For C (diamond), we look for the biaxial strain in the (111) plane at which the in-plane stress comes to −19.668 GPa, allowing a deviation of 2.000 GPa. Each run uses PBE in VASP 6.6.1. Calculations are available only at the following settings: -1.5, -0.75, +0.75 and +1.5 %.

A first calculation at +1.5 % returns 17.282 GPa. The value so far is too high. Because more stretching needs more tensile stress, the next setting should lie on the side this indicates, so we try −0.75 %. It gives −9.579 GPa. Fitting a straight line to the last two results puts the target at roughly −1.60 %. Running at −1.5 %, the nearest setting, gives −19.837 GPa. We have reached the target of −19.668 GPa within the tolerance, so we stop.